The question is which biaxial strain in its plane brings the minimum direct gap of BiSbTe3 (single layer) to 0.924 eV, within 0.007 eV. Runs with PBEsol in VASP 6.6.1 are used to find it. The search is restricted to 0, +0.75, +1.5 and +3 %, since runs are possible at these settings alone.

The initial setting is +1.5 %. It gives 0.947 eV.
This value is too high. A single run does not show which way to go, so a second run is made at 0 %. It gives 1.003 eV.
This step went in the wrong direction. A run at +3 %, on the other side, yields 0.910 eV.
The search ends without a setting that meets the target. The results for the neighbouring settings +1.5 % and +3 % enclose the target of 0.924 eV. Both lie outside the tolerance. The better of the two is +3 %, which gives 0.910 eV. Interpolating linearly between them gives about +2.43 % for the target.